The question is which of 11 crystals of space group P3m1 that contain selenium has a Debye temperature of 138.9 K, within 2.0 K. The Debye temperature is calculated with MACE-MPA-0+D3(BJ) in MACE, one candidate at a time. The mean atomic mass is available for all candidates. The table shows it.

```
candidate,mean atomic mass (u)
CdHgSeS,106.01
Mg2Cd4SeS5,61.46
Zn2Cd4SeS5,68.31
Zn2Cd2TeSe2S,84.15
Mg3Cd3Se5S,69.76
Cd4Hg2SeS5,90.84
ZnHgSe2,105.98
Zn2TeSe,84.33
Be3Cd3Se5S,65.93
CdHgTeSe,129.89
Zn3Hg3Te5Se,126.24
```

The choice of candidates relies on earlier results for crystals of space group P3m1 that contain selenium. There, the Debye temperature mostly falls as the mean atomic mass rises. Those with a higher mean atomic mass mostly have a lower Debye temperature.

ZnHgSe2 is calculated first. It gives 167.0 K.

The value lies above the target. So the next candidate should have a higher mean atomic mass. CdHgTeSe is chosen, at 129.89 u. Its result is 140.0 K.

The tolerance is met. This crystal is the result of the search.